The question here is at which strain along [001] under uniaxial stress the density of SnO2 (rutile) reaches 6.776 g/cm³, within 0.006 g/cm³. We answer it with PBEsol calculations in VASP 6.6.1. The calculations are restricted to the following settings: -3, -1.5, 0, +1.5 and +3 %.

The initial setting is 0 %, and it gives 6.830 g/cm³.

With the value too high, the choice of the next setting follows from the fact that stretching a crystal usually lowers its density. Accordingly, +3 % is tried next, and it yields 6.776 g/cm³. The search is therefore complete after two runs.